# What biaxial strain in the (0001) plane brings MnRuAs (P-62m) to the wanted mean nearest-neighbour distance

Problem: find the biaxial strain in the (0001) plane for which the mean nearest-neighbour distance of MnRuAs (P-62m) is 2.497 Å, within 0.003 Å. Method: calculations with MACE-MPA-0, carried out in MACE 0.3.16. Calculations can only be carried out at the following settings: -3, -2, -1 and 0 %.

A first run is made at 0 %, and it gives 2.511 Å. The value so far is too high. Since stretching a crystal usually moves its atoms apart, the next setting to try is −2 %, which gives 2.478 Å. From a straight line through the two latest points, the target should be near −0.8 %. At −1 %, the nearest possible setting, we get 2.495 Å. The search is therefore complete after three runs, with the result within the tolerance.